Which of the crystals that contain lithium has the wanted band gap

Aim: among 8 crystals that contain lithium, find one with a band gap of 3.8 eV, within 0.1 eV. Candidates are calculated one by one with HISS+SOC in the unnamed plane-wave code.

The table lists the mean nearest-neighbour distance of each candidate, as known from earlier calculations.

```
candidate    structure  mean nearest-neighbour distance (Å)
LiTaSe3            R3c                                 2.46
LiNbSe3            R3c                                 2.45
Li2Ga2Se3S          C2                                 2.36
LiGaSe2          I-42d                                 2.43
Li2Ga2SeS3          C2                                 2.32
Li2TaNbSe6          R3                                 2.45
LiGaSeS     I2_12_12_1                                 2.35
LiGaS2           I-42d                                 2.31
```

Earlier results for crystals that contain lithium show that a larger mean nearest-neighbour distance mostly goes with a smaller band gap, which guides the choice.

1. The first candidate, LiGaSe2, gives 3.6 eV.
2. To go up, the next choice is Li2Ga2Se3S, whose mean nearest-neighbour distance of 2.36 Å is smaller. It gives 3.9 eV.

The result meets the target of 3.8 eV, which ends the search with this crystal.